## The strain along [001] under uniaxial stress needed for a target volume per atom in Al2AsP (P-4m2)

We want the strain along [001] under uniaxial stress at which Al2AsP (P-4m2) has a volume per atom of 21.77 Å³, to within 0.02 Å³. To find it we run PET-OMAD-S in UPET at several settings. Calculations can be done at -3, -1.5, 0, +1.5 and +3 %, and at no other setting.

Starting point: 0 %, which gives 21.63 Å³. The current result is too low. It helps to recall that stretching a crystal usually gives it more volume. Following that, we moved to +1.5 %, with a result of 21.73 Å³. Going further in the same direction, we run at +3 % and obtain 21.84 Å³. We stop here with no setting that works. The results for +1.5 % and +3 % lie on either side of 21.77 Å³, and these two settings are next to each other, so there is nothing in between to try. Neither is within the tolerance. The closest is +1.5 %, giving 21.73 Å³, and a straight line between the two results crosses the target at about +2.0 %.